To find the biaxial strain in the (001) plane at which Al2SiO5 (Pnnm) had a volume per atom of 10.318 Å³, within 0.020 Å³, a series of rigid-ion Morse calculations was run in LAMMPS. Runs were possible at -2.25, -1.5, -0.75 and 0 % and at no intermediate or further settings.

The search began at 0 %, which gave 10.529 Å³. At this stage the result was too high. It is known that stretching a crystal usually gives it more volume, so the search moved to −1.5 %. There the value was 10.323 Å³. This met the target within the tolerance, which concluded the search.